### Search for the share of Rb replaced by Cs at which Rb2PdC2 (P-3m1) reaches a given mean nearest-neighbour distance

At which share of Rb replaced by Cs does the mean nearest-neighbour distance of Rb2PdC2 (P-3m1) reach 2.150 Å, within 0.003 Å? Calculations with PET-OMAD-S in UPET answer this. Each run must use one of the following settings: 0, 25, 50, 75 and 100 %.

The search starts at 25 % with a result of 2.166 Å. This is too high, and one run does not show which way to go, so a second run is made at 50 %. It gives 2.183 Å.

The last two runs give a linear estimate of about 1 %, so the next run is at 0 %, the nearest available setting. It gives 2.151 Å. The result lies within the tolerance of the target, and the search stops after three runs.

The table below lists all runs described above, in the order in which they were made.

```json
[
  {"share replaced (%)": 25, "mean nearest-neighbour distance (Å)": 2.166},
  {"share replaced (%)": 50, "mean nearest-neighbour distance (Å)": 2.183},
  {"share replaced (%)": 0, "mean nearest-neighbour distance (Å)": 2.151}
]
```